## Matching a wanted Debye temperature among crystals of two elements

Here the question is which crystal among 13 crystals of two elements reaches a Debye temperature of 482.8 K, within 30.0 K. We calculate the Debye temperature candidate by candidate with PW91 in VASP 6.6.1. Before starting, we gather the volume per atom of each candidate from earlier calculations in the following table.

| candidate | structure | volume per atom (Å³) |
|---|---|---|
| AlAs | wurtzite | 23.52 |
| FeNi3 | Cu3Au type | 11.11 |
| AlN | zinc blende | 10.65 |
| SiC | rock salt | 8.37 |
| GaAs | zinc blende | 23.73 |
| Bi5Sb3 | R3m | 35.20 |
| CuI | zinc blende | 28.06 |
| AlN | P6_3/mmc | 9.94 |
| AlCo | CsCl type | 11.58 |
| SiSn5 | P-3m1 | 33.89 |
| HfN | rock salt | 11.68 |
| ScTe | NiAs type | 25.79 |
| GaAs | wurtzite | 23.69 |

For crystals of two elements, earlier results suggest that a larger volume per atom mostly goes with a lower Debye temperature. This trend helps us decide which candidate to try next.

1. As a first candidate we take AlN (P6_3/mmc), which gives 921.4 K.
2. Too high. A crystal with a larger volume per atom should bring us closer, so we try AlAs with 23.52 Å³, which gives 379.7 K.
3. The result lies below the target. Following the rule of thumb, we pick a crystal whose volume per atom is smaller, namely HfN (11.68 Å³), and obtain 491.1 K.

That makes this crystal the one sought, and no further candidates need to be checked.